# Finding the biaxial strain in the (001) plane that gives ZrHfO4 (P-4m2) a chosen minimum direct gap

At which biaxial strain in the (001) plane does the minimum direct gap of ZrHfO4 (P-4m2) reach 6.025 eV, to within 0.050 eV? Calculations with HSE06@PBE in GPAW are used to find out. The geometries were not relaxed with the method used here but beforehand with PBEsol. The choice of settings is limited to -1.2, 0, +1.2 and +2.4 %, and no further values can be calculated.

A first calculation at -1.2 % yields 6.494 eV.
With the first setting already at the limit of the range and its result too high, every remaining candidate lies on one side. Next in line is 0 %, with a result of 6.405 eV.
That was a move in the right direction, though not a large enough one. Going further, to +1.2 %, gives 6.169 eV.
Drawing a straight line through the last two results, we expect the target at about +1.9 %. The nearest setting we can use is +2.4 %. It gives 5.894 eV.
The search ends without a setting that fits. Between +1.2 % and +2.4 %, which sit next to each other among the available settings, the results bracket 6.025 eV but both miss the tolerance. The nearer one is +2.4 %, giving 5.894 eV, and a straight-line estimate places the target at about +1.8 %.